**Finding a crystal with a chosen longitudinal speed of sound among crystals that contain lanthanum**

Which of 8 crystals that contain lanthanum has a longitudinal speed of sound of 4.801 km/s, within 0.070 km/s? To answer this, candidates are calculated one after another with PBEsol in VASP 6.6.1. The table below lists the mean nearest-neighbour distance of every candidate, taken from earlier calculations.

| candidate | structure | mean nearest-neighbour distance (Å) |
|---|---|---|
| La2O3 | P-3m1 | 2.42 |
| LaGe | Pnma | 2.89 |
| LaYAl2O6 | Fm-3m | 2.02 |
| CsLaSe2 | R-3m | 3.16 |
| LaClO | P4/nmm | 2.61 |
| LaEuO3 | P3m1 | 2.37 |
| La4P3Te | Pm-3m | 3.04 |
| LiLa | P4/mmm | 3.33 |

The next candidate was chosen using a trend from earlier results for crystals that contain lanthanum: a larger mean nearest-neighbour distance mostly goes with a lower longitudinal speed of sound. For the first candidate, CsLaSe2, the result is 3.423 km/s. This is too low, so a crystal with a smaller mean nearest-neighbour distance is next: LaGe, whose mean nearest-neighbour distance is 2.89 Å. It gives 4.298 km/s. From a straight line through the last two results, the target should lie at a mean nearest-neighbour distance of about 2.73 Å. LaClO, at 2.61 Å, is the nearest of those left and gives 4.844 km/s. The result matches the target of 4.801 km/s within the tolerance, so this crystal is the one sought.